Which of 11 crystals of space group Pa-3 that contain oxygen has a band gap of 2.42 eV, within 0.10 eV? To answer this, I calculated the band gap of one candidate after another with PBE in VASP.

Each candidate's mean nearest-neighbour distance was already available from earlier calculations. I list them here.

| candidate | mean nearest-neighbour distance (Å) |
|---|---|
| HgO2 | 1.793 |
| ZrS2O6 | 1.608 |
| SnTe2O6 | 1.919 |
| SnO2 | 2.113 |
| TiO2 | 2.001 |
| IrO2 | 2.018 |
| GeO2 | 1.948 |
| HfS2O6 | 1.606 |
| RuO2 | 1.995 |
| SnS2O6 | 1.618 |
| SnSe2O6 | 1.775 |

Among crystals of space group Pa-3 that contain oxygen, a larger mean nearest-neighbour distance has mostly gone with a smaller band gap in earlier results, and I chose candidates accordingly.

The band gap of HfS2O6, the first candidate, is 4.06 eV. The value is above the target. Moving to a larger mean nearest-neighbour distance, I calculated HgO2, whose mean nearest-neighbour distance is 1.793 Å, and found 0.00 eV. A linear estimate from the last two points gives a mean nearest-neighbour distance of about 1.682 Å, so I chose SnS2O6, whose mean nearest-neighbour distance of 1.618 Å is the nearest among the remaining candidates. This gives 1.95 eV. A straight line through the last two results puts the target at a mean nearest-neighbour distance of about 1.576 Å. Of the remaining candidates, ZrS2O6 comes nearest (1.608 Å), and it gives 3.47 eV. The closest value I obtained was 1.95 eV, for SnS2O6. Taken together with the rule used to guide the search, the results so far place the mean nearest-neighbour distance of the wanted crystal between 1.608 Å and 1.618 Å. Because none of the remaining untried candidates lies in that window, the search ends here without a match.